Search for a target volume per atom among crystals that contain magnesium

Among 11 crystals that contain magnesium, a crystal with a volume per atom of 10.18 Å³, within 0.50 Å³, was sought by calculating the volume per atom of one candidate after another with PBEsol in SIESTA. For all candidates, the mean atomic mass is known beforehand, as shown below.

| candidate | mean atomic mass (u) |
|---|---|
| MgAg2SnSe4 (C2/m) | 84.3 |
| Mg3ZnO4 (Cmmm) | 25.3 |
| MgTiO3 (C2/m) | 24.0 |
| Li2MgSn (Heusler) | 39.2 |
| Li2MgPb (P6_3/mmc) | 61.3 |
| Mg4PbBi2P2 (P4/mmm) | 87.1 |
| Mg2Zn5CdO8 (P1) | 38.5 |
| Mg3Ag5 (C222) | 76.5 |
| MgZn4CdO6 (Cm) | 41.2 |
| Mg2GaAgS4 (Pmn2_1) | 44.3 |
| MgCdS2 (P3m1) | 50.2 |

In earlier results for crystals that contain magnesium, the mean atomic mass and the volume per atom mostly rise together, and this relation guided which candidate came next.

The search begins with Li2MgSn, which gives 18.27 Å³. This is too high, so a crystal with a lower mean atomic mass is taken next: MgTiO3, with a mean atomic mass of 24.0 u. It gives 10.50 Å³. This crystal is therefore the one that was sought, and the search ended there.